The task: find the strain along [100] under uniaxial stress at which LiNbFeO4 (Imma) has a uniaxial stress of 2.25 GPa, to within 0.20 GPa. We compute with LDA in Quantum ESPRESSO. Only -2.4, -1.2, +1.2 and +2.4 % are available as settings for the runs.

We begin with -1.2 %. The result is -1.27 GPa.

The current result is too low. We use the fact that more stretching needs more tensile stress and choose +2.4 % as the next setting. This run gives 2.38 GPa.

That is close enough to the target 2.25 GPa, and the search ends. It takes two runs in total.

If we interpolate between the runs, the value reaches exactly 2.25 GPa at about +2.27 %.